Using PBE in ABINIT, we searched for the pressure at which HfTi2O6 (C222) has a lattice parameter a of 5.78 Å, within 0.01 Å. Only 0, 1, 2 and 4 GPa are available as settings for the runs.

A first calculation at 0 GPa yields 5.81 Å.

The current result is too high. Because pressure usually shortens the lattice parameters, the search moved to 1 GPa, which gave 5.78 Å. This meets the target within the tolerance. The search required two runs.